# Choosing the share of Ni replaced by Zn for a set lattice parameter a in Ni (fcc)

This search looks for the share of Ni replaced by Zn that gives Ni (fcc) a lattice parameter a of 3.4495 Å ± 0.0010 Å. The runs are made with LDA in VASP 6.6.1. Runs are possible only at 0, 3.7, 6.25 and 12.5 %.

The search starts at 6.25 %. The result is 3.4384 Å. This is too low. One run does not show which way to go, so a second run follows at 12.5 %. It gives 3.4501 Å. The target is met at 12.5 %, with 3.4501 Å. That took two runs.